The strain along [110] under uniaxial stress that gives SiO2 (rutile) a chosen band gap

The question here is at which strain along [110] under uniaxial stress the band gap of SiO2 (rutile) reaches 5.36 eV, within 0.02 eV. It is answered with PBE calculations in FLEUR. Structural relaxation was done separately, with PBEsol, prior to the calculations reported here. Calculations for this entry are available only at -2, -1, 0, +1 and +2 %.

The first run, at -2 %, gives 5.56 eV. Too high at the extreme setting, so the next run moves inward. At -1 % the result is 5.48 eV.

The direction is right but the distance too short. At 0 %, further along, the value comes out at 5.39 eV. Still short of the target after a step in the right direction, the next run goes on to +1 % and gives 5.30 eV. No available setting reaches the target of 5.36 eV within the tolerance. It falls between the results of the neighbours 0 % and +1 %, of which 0 %, with 5.39 eV, is the closer. Joining the two results with a straight line puts the target at approximately +0.3 %.